For Ni5PtSi3 (Amm2), I look for the biaxial strain in the (001) plane that brings the density to 8.94 g/cm³, with a tolerance of 0.02 g/cm³. Each run is a PBEsol calculation in VASP 6.6.1. The settings at which I am able to carry out runs are -2.4, -1.2, 0, +1.2 and +2.4 %.

I begin at 0 %, which gives 9.13 g/cm³.

My result is too high at this point. Since stretching a crystal usually lowers its density, the next setting should be +1.2 %. It gives 9.04 g/cm³.

Fitting a straight line through the two latest runs, I estimate +2.5 %. At +2.4 %, the closest setting available, the value is 8.95 g/cm³.

With this I have reached 8.94 g/cm³ within the tolerance, after three runs in all.